### Determination of the share of As replaced by Sb yielding a specified lattice parameter a for AlAs (zinc blende)

A lattice parameter a of 5.823 Å, within 0.030 Å, was sought for AlAs (zinc blende) by varying the share of As replaced by Sb. All runs were performed with PET-MAD-S 1.6 in UPET. Results can be obtained at 0, 25, 50, 75 and 100 %, and at no other settings.

Initially, a value of 6.184 Å was obtained at 100 %. With the first run placed at the end of the range and its value found to be too high, the settings on one side were excluded. The calculation at 50 % followed and gave 5.935 Å. A straight line through the last two runs reaches the target at about 28 %. The nearest available setting, 25 %, gave 5.810 Å. As this falls within the tolerance, no further settings were examined.